Searching crystals of three elements for a chosen minimum direct gap

Out of 12 crystals of three elements, which one comes to a minimum direct gap of 4.2 eV, within 0.1 eV? We check the candidates one after another with SCAN in GPAW. The atomic positions and cell shapes come from an earlier relaxation with HSE06. To guide the search, the mean atomic mass of each candidate is listed below:

| candidate | structure | mean atomic mass (u) |
|---|---|---|
| Sr2MgS3 | P-3m1 | 49 |
| MgPb2S3 | P-3m1 | 89 |
| Ga2TeSe2 | P1 | 85 |
| HfTiO4 | I4_1md | 48 |
| BaSnO3 | cubic perovskite | 61 |
| YInS2 | R3m | 67 |
| GaInS2 | R3m | 62 |
| GaCuO2 | R-3m | 41 |
| CaCu2S2 | P-3m1 | 46 |
| GaBN2 | P-4m2 | 27 |
| Ba2MgS3 | P-3m1 | 66 |
| AuIrTe2 | R-3m | 161 |

Among crystals of three elements, a higher mean atomic mass has mostly gone together with a smaller minimum direct gap in earlier results. That helps decide which candidate to try. Our first calculation, for BaSnO3, gives 2.1 eV. That falls short of the target, which points to a lower mean atomic mass. The choice is GaCuO2, with a mean atomic mass of 41 u, and it comes out at 2.2 eV. That is too low, so the next pick has a lower mean atomic mass: GaBN2, at 27 u. It gives 4.1 eV. This crystal fits the target of 4.2 eV, and the search ends here.